For Zr2Si2SeS (P4mm), the share of Zr replaced by Hf is to be found at which the Debye temperature comes to 468.9 K ± 4.0 K. Each setting is calculated with PET-OMAD-S in UPET. The possible settings for a run are limited to 0, 25, 50, 75 and 100 %, so the answer has to be found among these values.

We begin at 75 %, which yields 407.9 K.
The result falls short of the target. With only one run the direction is unclear, so 25 % is tried as a second point and gives 445.7 K.
The change was in the right sense but too small. A run further along, at 0 %, returns 468.5 K.
This meets the target of 468.9 K: at 0 % the value is 468.5 K. The search took three runs.